The question is at which share of Sb replaced by As the lattice parameter c of FeSbS (P2_1/c) reaches 5.797 Å, within 0.020 Å. I answered it with PET-OMat-S calculations in UPET. Only the following settings are available for the runs: 0, 25, 50, 75 and 100 %.

Starting at 50 %, the run gives 5.898 Å. Too high, but a single run doesn't show the trend. A second run at 25 % gives 5.975 Å. A straight line through the last two runs reaches the target at about 83 %. The nearest available setting is 75 %, which gives 5.828 Å. The direction was right, but the change was too small. Going further, to 100 %, gives 5.753 Å. No setting hits the target. The neighbouring settings 75 % and 100 % give results on either side of 5.797 Å, but neither is within the tolerance. The closer one is 75 %, with 5.828 Å. A straight line between the two results reaches 5.797 Å at about 85 %.